# Matching a target band gap within crystals that contain hafnium

This search goes through 11 crystals that contain hafnium to find one with a band gap of 1.392 eV, within 0.060 eV. The band gap is calculated for one candidate at a time, using GFN1-xTB in tblite. Earlier calculations give the mean nearest-neighbour distance for each candidate:

| candidate | structure | mean nearest-neighbour distance (Å) |
|---|---|---|
| Zr3HfS8 | P-42m | 2.53 |
| HfTiSi8C10 | Cm | 1.93 |
| HfSi2N4 | R3m | 1.90 |
| HfSi5Ge2C4 | Pmm2 | 2.08 |
| Zr3HfSe8 | P-43m | 2.68 |
| HfTi3Se8 | Cm | 2.45 |
| HfSi2N4 | P2_1/m | 1.79 |
| HfSi5N8 | F-43m | 1.89 |
| HfTa2Si9C12 | P31m | 1.94 |
| Zr3HfSe8 | C222 | 2.62 |
| HfSi4GeN8 | F-43m | 1.93 |

The choice is guided by a trend seen in earlier results for crystals that contain hafnium: the ones with a larger mean nearest-neighbour distance mostly have a smaller band gap. Starting with HfTi3Se8, we get 0.219 eV. To bring the value up, we choose a crystal with a smaller mean nearest-neighbour distance, namely HfTiSi8C10 (1.93 Å). The result is 0.777 eV. Too low, so the next candidate should have a smaller mean nearest-neighbour distance. We take HfSi2N4 (P2_1/m) (1.79 Å) and get 1.361 eV. So this crystal matches within the tolerance, and the search stops here.